The pressure at which ZrTiTa2Si4 (Pmmm) has the wanted mean nearest-neighbour distance

The question is which pressure gives ZrTiTa2Si4 (Pmmm) a mean nearest-neighbour distance of 2.5840 Å, to within 0.0010 Å. I answered it with PBEsol calculations in SIESTA 5.4.2. Runs are only available at 0, 1.5, 3, 4.5 and 6 GPa.

Starting at 0 GPa: 2.5947 Å.
Since pressure usually brings the atoms closer together and the value so far is too high, 1.5 GPa is the next setting to try. It gives 2.5889 Å.
A straight line through the last two runs reaches the target at about 2.8 GPa. The nearest available setting is 3 GPa, which gives 2.5833 Å.
That meets the target of 2.5840 Å within the tolerance, so no further runs are needed.